Calculations with GFN1-xTB in tblite 0.8.0 are used to find the biaxial strain in the (010) plane at which the volume per atom of Al3GaInP5 (Imm2) comes to 22.202 Å³, within 0.070 Å³. The available runs cover -2.4, -1.2, 0, +1.2 and +2.4 % and nothing in between.

We start at 0 % and obtain 22.529 Å³. It is known that stretching a crystal usually gives it more volume. With the current value too high, the search moves to -2.4 % and obtains 21.868 Å³. A linear estimate from the last two results points to about -1.2 %. We run the nearest available setting, -1.2 %, and get 22.191 Å³. With the target reached within the tolerance, no further runs are needed. In total the search took three runs.